Which biaxial strain in the (0001) plane gives Ba2LaSbO6 (R-3) a strain normal to the plane of 1.13 %, to within 0.20 %? We find out by calculating with PBE in SIESTA. The runs are limited to -2, -1, +1 and +2 %, and nothing in between.

We start at +1 % and get -0.88 %. Right now we are too low. Here the physics helps: a crystal that is stretched in a plane usually gets thinner across it. That points us to -2 %, which gives 2.39 %.

If we draw a straight line through the last two points, it reaches the target near -0.8 %. We run the closest available setting, -1 %, and get 1.07 %. This one lands close enough to 1.13 %, inside the tolerance, and the search ends.